### The share of Si replaced by Ge at which Si (diamond) attains a prescribed Young's modulus

We determine the share of Si replaced by Ge for which the Young's modulus of Si (diamond) comes to 105.1 GPa, within 3.0 GPa, by a sequence of calculations with PBE in VASP. At settings other than 0, 25, 50, 87.5 and 100 %, no runs could be done.

A first run is made at 0 %. It gives 152.4 GPa. The first run was made at one end of the available range of settings, and its value was too high. Only settings on one side therefore remain, and the next run, at 25 %, gives 143.7 GPa.

The change was in the right direction but insufficient, so the setting is moved further to 50 %. This gives 136.4 GPa. Since the result moved toward the target without reaching it, the next run is made further on, at 87.5 %. It yields 106.3 GPa. This lies within the tolerance, and the search ends after four runs.